# Matching a set density among crystals of space group I4/mmm that contain platinum

Target: a density of 16.6 g/cm³, within 0.2 g/cm³, among 10 crystals of space group I4/mmm that contain platinum. Calculations run one candidate at a time, with EAM in LAMMPS. The mean atomic mass is already known for every candidate and is listed below.

| candidate | mean atomic mass (u) |
|---|---|
| Fe4Pt | 83.69 |
| PdPt2 | 165.53 |
| Fe2NiPt | 91.37 |
| Fe2NiPt5 | 143.22 |
| FeCoNi4Pt6 | 126.67 |
| Cu2AgPt | 107.51 |
| FeNi4Pt3 | 109.48 |
| CoNiPt2 | 126.95 |
| Pd2Pt3 | 159.62 |
| PdPt3 | 172.91 |

In crystals of space group I4/mmm that contain platinum, mean atomic mass is a useful guide, since earlier results mostly pair a higher mean atomic mass with a higher density.

Starting with FeNi4Pt3: 15.2 g/cm³.

Since the value is too low, CoNiPt2 is tried next for its higher mean atomic mass of 126.95 u. It gives 16.5 g/cm³.

That matches the target of 16.6 g/cm³ within the tolerance. Search done after two runs.